The strain along [001] under uniaxial stress is sought at which AlNiCu (Cm) has a transverse strain of 0.850 %, within 0.090 %, using calculations with PBE in the unnamed plane-wave code. Calculations are available only at -2.4, -1.2, +1.2 and +2.4 %.

The first run, at +2.4 %, gives -0.935 %. The value so far is too low. Since a crystal that is stretched in one direction usually shrinks across it, the next setting is -1.2 %, which gives 0.443 %.

A straight line through the last two runs reaches the target at about -2.3 %. The nearest available setting, -2.4 %, gives 0.880 %. The search thus ends after three runs, the target of 0.850 % being met within the tolerance.